**Finding the biaxial strain in the (001) plane at which SnO2 (P4_2/mnm) reaches a target minimum direct gap**

Which biaxial strain in the (001) plane gives SnO2 (P4_2/mnm) a minimum direct gap of 0.48 eV? We accept results within 0.01 eV. The calculations use CP2K with PBE+D3. We can only run the calculation at -1, 0, +1 and +2 %. No other settings are available.

Our first calculation is at 0 %. It yields 0.40 eV.

The result is too low, and one run cannot tell us which way to move. At +2 % we get 0.25 eV.

By a straight line through the last two runs, the target lies near -1.1 %. The nearest setting is -1 %. It yields 0.48 eV.

The value matches 0.48 eV within the tolerance, and no further run is needed.